Calculations with PBEsol in VASP were made for one candidate after another, to find among 12 films that contain oxygen one with an ionisation energy of 4.464 eV within 0.100 eV.

The mean nearest-neighbour distance of each candidate was known from earlier calculations and is listed in the table below.

```
candidate	crystal structure	film	mean nearest-neighbour distance (Å)
TaNbO5(010)	P2_1/m	7.7 Å	1.87
MgTiO3(001)	C2/m	19.1 Å	1.90
Mg2CdO3(100)	C2/m	6.6 Å	2.12
LiNbO3(0001)	R-3	9.4 Å	1.92
Ca2SnO4(010)	Pbam	4.8 Å	2.10
Hf3TiO8(001)	Immm	10.1 Å	1.97
MgCuO2(100)	Pmn2_1	6.6 Å	1.84
LaZnSbO(100)	P4/nmm	6.3 Å	2.45
Hf2N2O(100)	C2/m	4.4 Å	2.03
La2SO2(11-20)	P-3m1	6.0 Å	2.42
AlGaHgO4(11-20)	R3m	4.7 Å	1.83
NaClO3(001)	P2_1/m	6.2 Å	1.70
```

Since earlier results for films that contain oxygen had mostly paired a larger mean nearest-neighbour distance with a lower ionisation energy, this relation was used to pick the next candidate.

First, Hf3TiO8(001) was calculated, giving 6.892 eV. Since the value was above the target, the search moved to a larger mean nearest-neighbour distance with La2SO2(11-20), at 2.42 Å, which gave 4.035 eV. Since the value was below the target, the search moved to a smaller mean nearest-neighbour distance with Ca2SnO4(010), at 2.10 Å, which gave 4.778 eV. The result exceeded the target, and Mg2CdO3(100), whose mean nearest-neighbour distance was 2.12 Å, was chosen for its larger mean nearest-neighbour distance. It gave 4.765 eV. The search ended without a match. From the results so far and the rule that guided the search, the wanted crystal was expected to have a mean nearest-neighbour distance between 2.12 Å and 2.42 Å, but none of the untried candidates fell in that range. The closest result was that of Mg2CdO3(100), at 4.765 eV.